The target is a density of 10.379 g/cm³ for CoIrSi2 (P2_1), to within 0.004 g/cm³. The setting varied is strain along [100] under uniaxial stress, and each run uses PET-OMat-S in UPET 0.3.1. Runs exist for -2, -1, 0, +1 and +2 % only.

Starting at 0 % yields 10.359 g/cm³. At this point the value is too low. From physics, stretching a crystal usually lowers its density, so -2 % comes next, with a result of 10.399 g/cm³. A straight line through the last two runs reaches the target at about -1.0 %. The nearest available setting is -1 %, which gives 10.380 g/cm³. That result meets the target of 10.379 g/cm³ within the tolerance, so no further runs are needed.

All runs are collected in the following table, in the order carried out.

| strain (%) | density (g/cm³) |
|---|---|
| 0 | 10.359 |
| -2 | 10.399 |
| -1 | 10.380 |